A target surface energy among films that contain zinc

A surface energy of 1.16 J/m², within 0.03 J/m², is the target for a search among 9 films that contain zinc. Each candidate is calculated in turn with PET-OMat-S+D3(BJ) in UPET.

The table below lists the mean nearest-neighbour distance of each candidate, taken from earlier calculations.

```
candidate          crystal structure    film  mean nearest-neighbour distance (Å)
Zn3CdSe2S2(11-20)               P3m1   8.0 Å                                 2.37
CdZnS2(11-20)                   P3m1   3.9 Å                                 2.35
ZnTe(110)                zinc blende  10.9 Å                                 2.61
HgZnTe2(11-20)                   R3m   6.7 Å                                 2.67
SrZnO2(001)                     Pnma   5.6 Å                                 2.03
ZnCd2S3(100)                      C2  18.0 Å                                 2.39
ZnO(10-10)                  wurtzite   8.4 Å                                 1.92
ZnCdSe2(010)                  Pmc2_1  14.4 Å                                 2.50
ZnGeN2(11-20)                    R3m   8.1 Å                                 1.86
```

The choice is guided by earlier results for films that contain zinc, in which a larger mean nearest-neighbour distance mostly came with a lower surface energy.

1. The surface energy of ZnCdSe2(010), taken first, comes out as 0.46 J/m².
2. A smaller mean nearest-neighbour distance is sought because the last value is too low. The candidate SrZnO2(001) (2.03 Å) is taken and gives 1.06 J/m².
3. A linear estimate from the last two results places the target at a mean nearest-neighbour distance near 1.95 Å. The closest remaining candidate is ZnO(10-10), at 1.92 Å, which yields 1.16 J/m².

This result is close enough to 1.16 J/m², and the crystal is taken as the one sought. In total, three runs were made.